# Finding the biaxial strain in the (001) plane that gives Fe6CoPt (P4/mmm) a chosen volume per atom

Which biaxial strain in the (001) plane gives Fe6CoPt (P4/mmm) a volume per atom of 11.85 Å³, within 0.01 Å³? To find out, we calculate the volume per atom with PBEsol in VASP 6.6.1 at several settings. We can carry out runs at -0.5, 0, +0.5 and +1 % and at no other settings.

The first run, at 0 %, gives 11.78 Å³.
So far the value is too low. Physics gives a clear hint here: stretching a crystal usually gives it more volume. Following that hint, we move to +1 % and obtain 11.85 Å³.
This meets the tolerance, and no further runs are needed.